## Finding a crystal with a chosen Young's modulus among crystals that contain cobalt

To find which of 12 crystals that contain cobalt has a Young's modulus of 218.6 GPa within 7.0 GPa, candidates are calculated one at a time with MACE-MPA-0 in MACE. For each candidate, the volume per atom is already known from earlier calculations:

```
candidate      structure  volume per atom (Å³)
MnFe4Co2            Fmm2                  11.6
MnCoRh6            P-6m2                  13.7
CoPtSn4           P4/mmm                  21.6
Co4NiCu               Cm                  11.1
Co4AgPd3            R-3m                  13.7
Al8CoNiIr2          C222                  15.2
FeCo3Cu3Mo         P-4m2                  11.9
Fe4CoNi2Cu        P4/mmm                  11.6
AlCoNi      half-Heusler                  13.9
Al2GaCo3          P4/mmm                  11.7
Ba2NbCoO6         P4/mmm                  13.9
Co6NiPt             Pmm2                  11.6
```

The choice is guided by a trend seen in earlier results for crystals that contain cobalt: those with a larger volume per atom mostly show a lower Young's modulus.

The first candidate is AlCoNi, with a Young's modulus of 52.6 GPa.

To bring the value up, a crystal with a smaller volume per atom is chosen: Co4NiCu, at 11.1 Å³. It gives 221.8 GPa.

This crystal is the one that was looked for, so the search ends after two runs.